This search covers 10 crystals of space group P4/mmm. The target is an elastic constant C11 of 68.08 GPa, within 10.00 GPa, calculated with PET-OMat-S in UPET 0.3.1 for one candidate at a time.

The mean nearest-neighbour distance of every candidate is known from previous calculations and is tabulated as follows.

| candidate | mean nearest-neighbour distance (Å) |
|---|---|
| SrHfBi2Sb4 | 3.272 |
| Mn2ZnCu | 2.583 |
| Rb2AlTlCl6 | 2.769 |
| Co2NiCu4Ir | 2.467 |
| ScAgSe2 | 2.774 |
| SnPbTe2 | 3.249 |
| Ca2TaFeO6 | 2.095 |
| MnFe2Pt3 | 2.694 |
| Zn5NiCu4 | 2.573 |
| Mn2Co2N | 2.019 |

Earlier results for crystals of space group P4/mmm show that those with a larger mean nearest-neighbour distance mostly have a lower elastic constant C11. This guides the choice of candidates.

The first candidate is ScAgSe2, whose elastic constant C11 comes out as 104.72 GPa. The result exceeds the target, so the search turns to a larger mean nearest-neighbour distance. With SnPbTe2, whose mean nearest-neighbour distance is 3.249 Å, the value is 62.63 GPa. The crystal therefore meets the requirement, and the search stops after two runs.